Which of 12 crystals that contain bromine has a density of 3.90 g/cm³, within 0.07 g/cm³? Candidates are calculated one after another with PBEsol in Quantum ESPRESSO.

For each candidate, the known mean atomic mass is given in the following table.

| candidate | structure | mean atomic mass (u) |
|---|---|---|
| Cs2IBr | Heusler | 118.2 |
| Cs2BrCl | Heusler | 95.3 |
| Hg2PBr | R3m | 128.0 |
| ZnCd2Br4F2 | I4/mmm | 72.0 |
| KBr | zinc blende | 59.5 |
| CdBr2 | fluorite | 90.7 |
| SrCaBrN | P2/m | 55.4 |
| LiNbBr6 | R-3 | 72.4 |
| Cs2SnI3Br3 | Fmm2 | 111.7 |
| Ca2SnPBr3 | P4/mmm | 67.1 |
| KSr2AsBr2 | P-6m2 | 74.8 |
| CsPbBr3 | Pnma | 116.0 |

For crystals that contain bromine, earlier calculations indicate that the density is mostly higher where the mean atomic mass is higher. Candidates are selected with this in mind.

1. KBr is calculated first, giving 2.05 g/cm³.
2. This is too low, so a crystal with a higher mean atomic mass is taken next: Cs2BrCl, with 95.3 u. It gives 4.41 g/cm³.
3. A linear estimate from the last two results places the target near a mean atomic mass of 87.6 u. The closest remaining candidate, CdBr2 at 90.7 u, yields 5.58 g/cm³.
4. CdBr2 does not follow the rule of thumb, as its result moved away from the target. The mean atomic mass thus does not account for everything, and the search is continued. Since the value is too high, Ca2SnPBr3 is calculated next for its lower mean atomic mass of 67.1 u. The result is 3.91 g/cm³.

The target of 3.90 g/cm³ is met by Ca2SnPBr3 at 3.91 g/cm³ after four runs.